# Screening crystals of space group I4/mmm for a target density

There are 13 crystals of space group I4/mmm. We need one with a density of 13.36 g/cm³ within 0.30 g/cm³. Each candidate is run separately with HSE06 in the unnamed code. The table lists the known mean atomic mass of each candidate.

```
candidate   mean atomic mass (u)
Ti4CN2                        33
AlGa3P2N2                     41
Ba2HfSe2S2                    96
V7Mn                          51
CoAuSn                       125
Nb2Mo3                        95
SrPd2Ge2                      89
Lu2NiO4                       68
Pd3Pt                        129
SrAg2Ge2                      90
TiPd7                         99
Bi2SO2                        96
Zr4CN2                        58
```

In earlier results for crystals of space group I4/mmm, mean atomic mass and density mostly rise together. A higher mean atomic mass points to a higher density. The next candidate is picked on that basis.

Run 1 is V7Mn. The density comes out at 6.78 g/cm³. The value falls short. A crystal with a higher mean atomic mass should help. CoAuSn, at 125 u, gives 12.23 g/cm³. Too low. Next is a crystal with a higher mean atomic mass: Pd3Pt, at 129 u. It gives 14.32 g/cm³. The search ends here without a match. The expected mean atomic mass lies between 125 u and 129 u. This follows from the data collected and the rule used to pick candidates. The untried candidates all lie outside this range. Pd3Pt came closest, with 14.32 g/cm³.